### Searching point defects in crystals that contain zirconium for a target change in volume per atom

Task: among 14 point defects in crystals that contain zirconium, find one whose change in volume per atom is 3.0 %, within 0.2 %. Candidates are computed one after another. We use rVV10 in the unnamed code.

The table gives the distance to the site's neighbours for each candidate. These values come from earlier calculations.

| candidate | crystal structure | defect | mean distance to neighbours (Å) |
|---|---|---|---|
| ZrSe3 | P2_1/m | Bi-doped, cell of 32 atoms | 2.75 |
| ZrS3 | P2_1/m | 12.5% V, +2% biaxial strain in the (001) plane | 2.57 |
| ZrMoTe4 | P2_1/m | 25% Ta | 2.85 |
| Zr3PtTe4S4 | Pm | Br-doped, cell of 24 atoms | 3.01 |
| ZrSnSe2S2 | P3m1 | V-doped, cell of 24 atoms | 2.51 |
| ZrSnS4 | P-3m1 | Ti-doped, cell of 24 atoms | 2.49 |
| ZrHf2Se4S2 | Cm | As-doped, cell of 27 atoms | 2.69 |
| ZrMo3Te8 | Pm | Fe-doped, cell of 24 atoms | 2.83 |
| ZrHfTiS6 | P3m1 | Sb-doped, cell of 36 atoms | 2.88 |
| Zr2HfTe2Se2S2 | C2 | Ta-doped, cell of 27 atoms | 2.67 |
| ZrTiSe4 | P2/m | 12.5% Bi | 3.02 |
| Zr2TeSe2S | P3m1 | Ta-doped, cell of 24 atoms | 2.66 |
| ZrHf3S8 | C2/m | 12.5% As | 2.75 |
| ZrHfO4 | P-4m2 | 25% Y | 2.31 |

We limit the rule to point defects in crystals that contain zirconium. For these, earlier results show that a larger distance to the site's neighbours mostly means a larger change in volume per atom. The next candidate is chosen accordingly.

1. The search begins with As-doped ZrHf2Se4S2. It gives -0.9 %.
2. The value falls short of the target. We pick a larger distance to the site's neighbours. ZrTiSe4 with 12.5% Bi has 3.02 Å and yields 2.9 %.

This matches the target of 3.0 %. The crystal sought is found after two runs.